Search among crystals of space group P2/m for a target maximum zone-centre phonon frequency without LO shift

This entry searches 12 crystals of space group P2/m for one with a maximum zone-centre phonon frequency without LO shift of 235.02 cm⁻¹, within 10.00 cm⁻¹. Candidates are calculated one by one with PET-OMat-S in UPET 0.3.1. The mean atomic mass of each candidate is already known:

```json
[
  {"candidate": "TiNb7N8", "mean atomic mass (u)": 51},
  {"candidate": "Zr2TiN3", "mean atomic mass (u)": 45},
  {"candidate": "ZrNb7N8", "mean atomic mass (u)": 53},
  {"candidate": "AlCo2Ag3", "mean atomic mass (u)": 78},
  {"candidate": "W3MoSi8", "mean atomic mass (u)": 73},
  {"candidate": "CoIr2RuSi8", "mean atomic mass (u)": 64},
  {"candidate": "WMo7", "mean atomic mass (u)": 107},
  {"candidate": "RuMoTe2Se2", "mean atomic mass (u)": 102},
  {"candidate": "Co4NiCu2Ir", "mean atomic mass (u)": 77},
  {"candidate": "Ta3Nb2Ru5", "mean atomic mass (u)": 123},
  {"candidate": "Mn6Ni5Pt", "mean atomic mass (u)": 68},
  {"candidate": "HfNb7N8", "mean atomic mass (u)": 59}
]
```

For crystals of space group P2/m, earlier results indicate that the maximum zone-centre phonon frequency without LO shift is mostly lower where the mean atomic mass is higher. The search uses this to decide which candidate to try. ZrNb7N8 is calculated first. It gives 571.38 cm⁻¹. This is too high. The next candidate is WMo7, whose mean atomic mass is higher, at 107 u. It gives 254.35 cm⁻¹. Above the target. A higher mean atomic mass is needed, so Ta3Nb2Ru5 comes next, with 123 u. Its result is 230.80 cm⁻¹. This is the crystal searched for. The search ends.